For In4Se3S (R3m), I look for the pressure that brings the density to 5.83 g/cm³, with a tolerance of 0.03 g/cm³. Each run is a PBE+D3(BJ) calculation in VASP 6.6.1. The settings at which I am able to carry out runs are 0, 1, 2 and 4 GPa.

The first run, at 0 GPa, gives 5.30 g/cm³. My result is too low at this point. Since pressure raises the density, the next setting should be 1 GPa. It gives 5.47 g/cm³. A straight line through the last two runs reaches the target at about 3.1 GPa. The nearest setting available is 4 GPa, which gives 5.85 g/cm³. This is within the tolerance, so the search ends here.

I collect every run described above in the following table, in the order in which they were made.

| pressure (GPa) | density (g/cm³) |
|---|---|
| 0 | 5.30 |
| 1 | 5.47 |
| 4 | 5.85 |